Which of 13 crystals that contain germanium reaches a mean nearest-neighbour distance of 2.6108 Å, within 0.0400 Å, is settled by calculation. With PBEsol in GPAW 26.7.0, the candidates are treated one at a time. Before any calculation, we have the mean atomic mass of each candidate, as listed below.

| candidate | mean atomic mass (u) |
|---|---|
| GeSn2Se3 (P-3m1) | 91 |
| HfW2GeO10 (Pmm2) | 56 |
| SiGe9 (Imm2) | 68 |
| VMo2Si5Ge (Cm) | 51 |
| Ge6Te5S (P1) | 92 |
| CoPdGe2 (Pmn2_1) | 78 |
| GeTe (zinc blende) | 100 |
| ZrTaSi2Ge2 (C2) | 79 |
| GaGeSbTe4 (I-4m2) | 111 |
| Si3GeO8 (C2) | 24 |
| Si5Ge2C3 (Imm2) | 32 |
| Ta2SiGe (Pmc2_1) | 116 |
| Mg2TiGeO6 (R3) | 27 |

For crystals that contain germanium, previous results indicate that the mean atomic mass and the mean nearest-neighbour distance tend to rise together, those with a higher mean atomic mass mostly having a larger mean nearest-neighbour distance. We use this to pick candidates. We begin with Mg2TiGeO6 and obtain 1.9097 Å. This is too low, so the next candidate should have a higher mean atomic mass: ZrTaSi2Ge2, with a mean atomic mass of 79 u. It gives 2.6273 Å. Its result lies within the tolerance of the target, so this is the crystal sought, found after two runs.